In search of the right strain along [100] under uniaxial stress: the volume per atom of MgZnO2 (Pmc2_1)

The aim here is to find the strain along [100] under uniaxial stress at which MgZnO2 (Pmc2_1) attains a volume per atom of 11.804 Å³, to within 0.005 Å³. The answer comes from calculations with r2SCAN, run in VASP. Within this study, a crystal can be computed at -1.6, -0.8, 0, +0.8 and +1.6 % only.

The first run, at 0 %, gives 11.821 Å³.

It is well established that stretching a crystal usually gives it more volume. As the current result was too high, the setting −0.8 % was the sensible next choice, and it returned 11.794 Å³. No setting met the target. The results at −0.8 % and 0 %, which are neighbouring settings, bracket 11.804 Å³, yet neither lies within the tolerance. The closer of the two is −0.8 %, at 11.794 Å³, and a straight-line interpolation between them reaches the target near −0.50 %.